We searched for the share of Ti replaced by Si that brought the lattice parameter c of TiO2 (P4_2/mnm) to 2.869 Å, within 0.009 Å, using rigid-ion Morse calculations in LAMMPS 22 Jul 2025. Runs could be carried out only at 0, 25, 50 and 75 %.

The search began with a run at 25 % and a result of 2.941 Å.

This came out too high, but one run alone did not show the direction, so a second run followed at 50 %, giving 2.873 Å.

This was within the tolerance, and the search ended there.